The biaxial strain in the (001) plane at which the in-plane stress of YN (rock salt) reaches 3.1 GPa within 0.6 GPa is sought. It is determined by PBEsol calculations with GPAW 26.7.0. Only -1.6, -0.8, +0.8 and +1.6 % are supported as settings for new runs.

At -0.8 %, a value of -3.3 GPa is obtained. It is known that more stretching needs more tensile stress. With the current value too low, +1.6 % was therefore chosen next, and 5.7 GPa was obtained. Linear estimation from the last two runs gives about +0.91 %. The run is made at +0.8 %, the closest available, with the result 3.0 GPa. Since the target is reached within the tolerance, the search is complete.

Listed below are all of the runs mentioned, in the order in which they were performed.

| strain (%) | in-plane stress (GPa) |
|---|---|
| -0.8 | -3.3 |
| 1.6 | 5.7 |
| 0.8 | 3.0 |